### Which of the crystals of space group Cmmm has the wanted density

The question is which of 10 crystals of space group Cmmm has a density of 4.697 g/cm³, within 0.300 g/cm³. The density is calculated with PBEsol in VASP 6.6.1, one candidate at a time.

Each candidate's mean atomic mass is known beforehand and listed here.

| candidate | mean atomic mass (u) |
|---|---|
| Hf3TiO8 | 59 |
| ScGa3P4 | 47 |
| CsTl2H3 | 91 |
| Ca2PtS3 | 62 |
| OF2 | 18 |
| MgW | 104 |
| ZrC | 52 |
| LiCu2Cl3 | 40 |
| Ti3SiO8 | 25 |
| TaRu | 141 |

Earlier results for crystals of space group Cmmm point to a rule that holds for most of them: a higher mean atomic mass goes with a higher density. The candidates were picked on that basis. First candidate: MgW, giving 10.351 g/cm³. Since the value is too high, the next choice is ScGa3P4, whose mean atomic mass is lower at 47 u. The result is 4.597 g/cm³. So this crystal is the one that was wanted, and no further candidates need to be checked.